The question is at which strain along [0001] under uniaxial stress the mean nearest-neighbour distance of Co2Ni3Si10 (R-3m) reaches 2.2812 Å, within 0.0004 Å. I answered it with LDA calculations in SIESTA. Calculations can only be done at 0, +0.5, +1 and +1.5 %.

At 0 %, the first calculation gives 2.2761 Å. So far the value is too low. The next setting follows from the fact that stretching a crystal usually moves its atoms apart, which points to +1 %. Its result is 2.2813 Å. That result is within the tolerance of the target, which ends the search.